For LiCrO2 (R-3m), we look for the strain along [0001] under uniaxial stress that brings the uniaxial stress to 1.440 GPa, to within 0.300 GPa, using PBEsol calculations in VASP. For this, the options are -1.6, -0.8, +0.8 and +1.6 %, with nothing outside that list.

The search opens with a run at −0.8 %. The result is −1.500 GPa. So far the result is too low, and more stretching needs more tensile stress. That points to +1.6 %, and the run there gives 3.034 GPa. A straight line through the last two runs reaches the target at about +0.76 %. The nearest available setting is +0.8 %, which gives 1.552 GPa. This is close enough to 1.440 GPa, and the search ends.

Below is a summary of all runs, in the same order in which they were carried out.

| strain (%) | uniaxial stress (GPa) |
|---|---|
| −0.8 | −1.500 |
| 1.6 | 3.034 |
| 0.8 | 1.552 |